The aim was to find the strain along [0001] under uniaxial stress at which the volume per atom of Ge3Sn (P6_3mc) reached 27.59 Å³, within 0.05 Å³. This was determined by calculations with PET-OMat-S in UPET. Calculations could be carried out only at -3, -1.5, 0, +1.5 and +3 %.

At −1.5 %, the starting point, the result was 26.82 Å³.

It was known that stretching a crystal usually gives it more volume. As the value was too low, +1.5 % was chosen next, and it gave 27.33 Å³.

A straight line through the last two runs reached the target at about +3.0 %. The nearest available setting, +3 %, gave 27.60 Å³.

This was within the tolerance, and the search ended.